For ZrNb3CN3 (Pm), we look for the biaxial strain in the (001) plane that brings the density of states near the Fermi level to 0.363 states/eV per atom, to within 0.005 states/eV per atom, using PBEsol calculations in VASP. For this, the options are -2.4, -1.2, 0, +1.2 and +2.4 %, with nothing outside that list.

First up is +2.4 %, giving 0.437 states/eV per atom. Run one used an extreme setting, and its value was too high. That leaves settings on one side only, and 0 % comes next, giving 0.379 states/eV per atom. The last two runs, joined by a straight line, suggest about −0.7 %. At −1.2 %, the nearest setting on offer, the result is 0.352 states/eV per atom. No setting hits the target. −1.2 % and 0 % are neighbouring settings whose results bracket 0.363 states/eV per atom, but neither is within tolerance. The closer one is −1.2 %, at 0.352 states/eV per atom, and a straight line between the two results crosses 0.363 states/eV per atom at about −0.7 %.